This workflow searches 12 crystals that contain indium for a bulk modulus of 152.48 GPa, accepting results within 6.00 GPa. Each candidate is calculated in turn with PBE in the unnamed plane-wave code.

Values of volume per atom from earlier calculations are available for all candidates:

```
candidate,structure,volume per atom (Å³)
Sc3InN4,Cmmm,11.875
GaInS2,P4/mmm,20.889
Al2In2AsP3,Cmm2,24.118
Al3GaIn2As6,P3m1,25.451
In5AsP4,Imm2,27.046
Ga3InSb4,Amm2,31.621
In3AsN2,P3m1,19.922
ScAl3In2N6,Cm,12.957
Al2In2CoAu,R-3m,20.024
Y2InPb5,I4/mmm,28.694
In4SbAs2P,Cm,30.410
Sc5InN6,P2/m,11.742
```

The search draws on a trend seen in earlier results for crystals that contain indium, where a larger volume per atom mostly comes with a lower bulk modulus.

For the first candidate, In5AsP4, the result is 57.09 GPa. Too low. The next choice is ScAl3In2N6, whose volume per atom of 12.957 Å³ is smaller, and it yields 155.69 GPa. That matches the target within the tolerance, and the search stops.